Which of 10 bismuth-doped crystals reaches a substitution energy of 3.2 eV, within 0.1 eV, is settled by calculation. With PBEsol in VASP, the candidates are treated one at a time. For each candidate, the distance to the site's neighbours is already known from previous calculations, and the table below gathers them.

```
candidate	crystal structure	defect	mean distance to neighbours (Å)
Sr2ZnN2	I4/mmm	Bi-doped, cell of 25 atoms	2.69
Cs3Sb2Cl9	P321	Bi-doped, cell of 28 atoms	2.70
Si2Ge	P-3m1	Bi-doped, +1% biaxial strain in the (0001) plane, cell of 24 atoms	2.66
Si4Ge	R-3m	Bi-doped, cell of 30 atoms	2.64
As3P	R-3m	Bi-doped, cell of 32 atoms	2.75
Mg2ZnO3	P-3m1	Bi-doped, cell of 24 atoms	2.34
La5Sb3	P6_3/mcm	Bi-doped, cell of 32 atoms	3.39
SiGe2SnO8	C2	Bi-doped, cell of 24 atoms	2.12
AlB2Sb2As	P3m1	Bi-doped, cell of 24 atoms	2.37
ZnAlGaS4	I-4	Bi-doped, cell of 35 atoms	2.74
```

The choice is guided by what earlier results show for bismuth-doped crystals: a larger distance to the site's neighbours usually comes with a lower substitution energy. The first candidate is Bi-doped Sr2ZnN2, whose substitution energy comes out as 3.0 eV. Too low. Following the rule of thumb, we choose Bi-doped Si4Ge, whose distance to the site's neighbours of 2.64 Å is smaller, and find 1.6 eV. Contrary to the rule of thumb, Bi-doped Si4Ge lies further from the target. Evidently the distance to the site's neighbours is not the whole story, and we continue. To bring the value up, we move to a smaller distance to the site's neighbours and take Bi-doped AlB2Sb2As, at 2.37 Å. The calculation gives 0.8 eV. Against expectation, Bi-doped AlB2Sb2As ends up further from the target. The distance to the site's neighbours is a guide, not a law, and the search continues. Since the value is too low, the next candidate is Bi-doped SiGe2SnO8, with a smaller distance to the site's neighbours of 2.12 Å. Its result is 3.2 eV. The result meets the target of 3.2 eV within the tolerance, and this crystal is the one sought.